Using PBE in GPAW 26.7.0, we look for the shear strain between [1-100] and [11-20] at which Mg3Cd3SeS5 (P3m1) reaches a minimum direct gap of 1.54 eV, allowing a deviation of 0.01 eV. It is worth keeping in mind that the runs are limited to a fixed set of settings, namely 0, +2.25, +4.5 and +6.75 %.

The search begins at 0 %, where the value is 1.63 eV.

Since the first run, made at the end of the range, gave a value that was too high, every setting that could lower it lies on the same side. We take +4.5 % next and find 1.54 eV. With this value inside the tolerance, the search is complete after two runs.